The question addressed here is which of 10 crystals that contain phosphorus has an elastic constant C33 of 100.52 GPa, within 7.00 GPa. The elastic constant C33 is calculated with SevenNet-l3i5 in SevenNet for one candidate at a time.

Earlier calculations have already provided the mean nearest-neighbour distance for every candidate, and these values are collected below.

\begin{tabular}{lr}
\hline
candidate & mean nearest-neighbour distance (Å) \\
\hline
BaPd2AsP (P4mm) & 2.6547 \\
Ti4P2C (P-62m) & 2.2378 \\
In6SbAs2P3 (P-4m2) & 2.6394 \\
Cs2CuPBr6 (P4/mmm) & 2.8393 \\
Ga2SbP (P-4m2) & 2.4843 \\
Al3SbAsP (P3m1) & 2.4758 \\
ReMoP2 (P-3m1) & 2.4267 \\
FePtP (P-62m) & 2.3943 \\
SrSbP (P4/nmm) & 2.6747 \\
In2SbP (P3m1) & 2.6677 \\
\hline
\end{tabular}

The choice of candidates is guided by earlier results for crystals that contain phosphorus, in which the elastic constant C33 is mostly lower where the mean nearest-neighbour distance is larger.

Starting with ReMoP2, the calculation gives an elastic constant C33 of 433.22 GPa. Since this is too high, a crystal with a larger mean nearest-neighbour distance is taken next: Cs2CuPBr6, with a mean nearest-neighbour distance of 2.8393 Å, which gives 28.64 GPa. Because the value is below the target, SrSbP is tried next, since its mean nearest-neighbour distance of 2.6747 Å is smaller. It returns 97.44 GPa. The search therefore ends with this crystal, which matches the target of 100.52 GPa after three runs.